We screen 10 crystals that contain nitrogen for an effective electron mass of 0.71 mₑ, with a tolerance of 0.04 mₑ. Each calculation uses PBE in Quantum ESPRESSO and treats a single candidate. The table gives the band gap of the candidates, taken from earlier calculations.

| candidate | band gap (eV) |
|---|---|
| ScGaInN3 (I4mm) | 0.74 |
| AlInN2O8 (C2) | 3.18 |
| Sc3Al4InN8 (R-3m) | 1.44 |
| HfSiN2O (Cm) | 3.21 |
| Si2GeN4 (Pm) | 3.52 |
| YSc2InN4 (I-4m2) | 0.80 |
| NbNO (I4_1md) | 1.14 |
| Zr3Si3N8 (P-6) | 2.11 |
| YSc4B2N7 (Cm) | 0.82 |
| Al4As3N (I-42m) | 0.68 |

Previous results on crystals that contain nitrogen indicate that the effective electron mass is mostly larger where the band gap is larger. The search relies on this trend.

We start with ScGaInN3, which gives 0.12 mₑ. The result undershoots. A larger band gap should help, so we take HfSiN2O (3.21 eV). It returns 1.07 mₑ. The last two results define a straight line. It meets the target at a band gap of roughly 2.27 eV. We take Zr3Si3N8 (2.11 eV), the nearest candidate left, and obtain 0.47 mₑ. The value lies below the target, so we move to a larger band gap. AlInN2O8 has 3.18 eV and gives 0.65 mₑ. A total of four runs did not yield the wanted crystal. The search rule, together with these results, points to a band gap between 3.18 eV and 3.21 eV. None of the untried candidates has a band gap within these bounds. The result closest to the target was that of AlInN2O8, at 0.65 mₑ.